# Search over strain along [1-100] under uniaxial stress for a target uniaxial stress in Si5Ge2SnC4 (P3m1)

At which strain along [1-100] under uniaxial stress does the uniaxial stress of Si5Ge2SnC4 (P3m1) reach −2.9 GPa, within 0.3 GPa? Calculations with PBE in VASP 6.6.1 answer this. At settings other than -2.4, -1.2, +1.2 and +2.4 %, no runs can be done.

The search begins at +1.2 %, with a result of 1.8 GPa. It is known that more stretching needs more tensile stress. With the current value too high, that points to −2.4 %, and the run there gives −2.9 GPa. The target of −2.9 GPa is met within the tolerance, and the search is complete after two runs.